At which biaxial strain in the (0001) plane does the mean nearest-neighbour distance of SiGePb2N4 (P3m1) come to 1.946 Å, to within 0.001 Å? Calculations with PBE+D3(BJ) in the unnamed plane-wave code are used to answer this. Calculations are available only at the following settings: -1, 0, +1 and +2 %.

At 0 %, the initial calculation yields 1.933 Å. So far the result is too low. It is known that stretching a crystal usually moves its atoms apart. The search therefore moves to +1 %, which yields 1.939 Å.

A straight line through the last two runs reaches the target at about +2.2 %. The nearest available setting is +2 %, which gives 1.946 Å. With this result inside the tolerance, the search is complete after three runs.